Which of 9 crystals of three elements has a minimum optical phonon frequency of 119.94 cm⁻¹, within 3.00 cm⁻¹? The minimum optical phonon frequency is computed one candidate at a time with PET-OMAD-S in UPET 0.3.1. Previous calculations provide the bulk modulus for each candidate, listed below.

| candidate | structure | bulk modulus (GPa) |
|---|---|---|
| LuTlSe2 | R-3m | 40.6 |
| BaBrF | P4/nmm | 39.7 |
| Nb3MoSi8 | P2/m | 167.1 |
| AlB5Sb6 | P3m1 | 86.7 |
| HfNbSi4 | Amm2 | 145.0 |
| CdCu4S5 | R3m | 83.4 |
| GaIr2Pb | P-6m2 | 150.9 |
| Si3Ge3Sn4 | Imm2 | 56.7 |
| Cd5SeS4 | Cm | 58.7 |

The choice uses a trend from earlier results for crystals of three elements: where the bulk modulus is higher, the minimum optical phonon frequency is mostly higher too.

First candidate LuTlSe2, result 41.63 cm⁻¹.

As the value fell short of the target, HfNbSi4, whose bulk modulus is higher at 145.0 GPa, was calculated next and gave 121.07 cm⁻¹.

This hits the target: HfNbSi4 at 121.07 cm⁻¹, after two runs in total.